Tuning the minimum direct gap of Ga2BAs3 (P3m1) by biaxial strain in the (0001) plane

We searched for the biaxial strain in the (0001) plane that brought the minimum direct gap of Ga2BAs3 (P3m1) to 0.214 eV, to within 0.009 eV, using r2SCAN calculations in GPAW 26.7.0. Only a fixed set of settings was available for the simulations: -1, 0, +1 and +2 %.

The initial run was made at 0 % and gave 0.326 eV. That was too high, and a single run could not show which way to go, so a second run followed at +1 %. It gave 0.267 eV. A straight line through the last two runs reached the target at about +1.9 %. The nearest available setting was +2 %, which gave 0.216 eV. That was close enough to 0.214 eV, and the search ended after three runs.